## Dependence of the density of GaSb (zinc blende) on biaxial strain in the (001) plane

The question addressed here is at which biaxial strain in the (001) plane the density of GaSb (zinc blende) comes to 5.24 g/cm³ within 0.01 g/cm³. Calculations with PET-OMat-S in UPET provide the answer. Runs can be carried out at -2, -1, 0, +1 and +2 %, and at no other setting.

The search begins at +2 %, where the result is 5.18 g/cm³.

The value obtained so far is too low. Since stretching a crystal usually lowers its density, the next run uses +1 %, which gives 5.24 g/cm³. This is within the tolerance, and the search ends after two runs.